**Biaxial strain in the (0001) plane as a means to set the minimum optical phonon frequency of CdCN2 (R-3m)**

The question is at which biaxial strain in the (0001) plane the minimum optical phonon frequency of CdCN2 (R-3m) reaches 204.01 cm⁻¹, within 0.50 cm⁻¹. Calculations with r2SCAN+D3(BJ)-ATM in the unnamed plane-wave code answer it. The available runs are limited to -1, -0.5, 0, +0.5 and +1 %.

The search starts at 0 %. This gives 199.40 cm⁻¹. This is too low. One run does not show which way to go. So a second run is made at -1 %. It gives 204.13 cm⁻¹. At -1 %, the value is 204.13 cm⁻¹. This meets the target.